## Finding the pressure that gives TaVMoO8 (Cm) a target lattice parameter c

The task is to find the pressure at which TaVMoO8 (Cm) has a lattice parameter c of 3.88 Å, to within 0.01 Å. The calculations use r2SCAN in VASP 6.6.1. The available settings are 0, 2.5, 5, 7.5 and 10 GPa, and no others can be used for a run.

We begin with 0 GPa, which gives 3.94 Å.

At this point the value is too high. Recall that pressure usually shortens the lattice parameters. Following this, we move to 2.5 GPa, which gives 3.91 Å.

From the last two runs, a straight line suggests 5.0 GPa. We take the nearest available setting, 5 GPa, and obtain 3.88 Å.

Since this lies within the tolerance, we stop here.